This page tracks a search through 10 crystals that contain lead for an effective hole mass of 0.31 mₑ within 0.03 mₑ, with each candidate calculated separately in VASP at the MS2 level. Structure relaxation was done separately with PBE before the calculations shown here.

For each candidate, the minimum direct gap is known from earlier work, and the table below summarises it.

```
candidate   structure  minimum direct gap (eV)
MgPbSeS          Pmm2                    0.506
PbTiO3           I4/m                    2.592
SnPbO3           I4/m                    1.852
Pb7SeS6           R3m                    1.417
HfPbO3           I4/m                    2.466
LuTaPb2O6          R3                    1.780
PbZrO3           I4/m                    2.446
Ti2GePbO6        I4mm                    2.771
Pb5Te2SeS2       I4mm                    0.699
Pb2SeS           P3m1                    1.414
```

To pick candidates, we rely on what earlier results for crystals that contain lead show: those with a larger minimum direct gap mostly also have a larger effective hole mass.

1. A first calculation for Pb2SeS gives an effective hole mass of 0.36 mₑ.
2. Because the result is too high, we choose Pb5Te2SeS2 next, whose minimum direct gap of 0.699 eV is smaller. Its value is 0.33 mₑ.

Since the result agrees with the target value, 0.31 mₑ, within the tolerance, this is the crystal we wanted.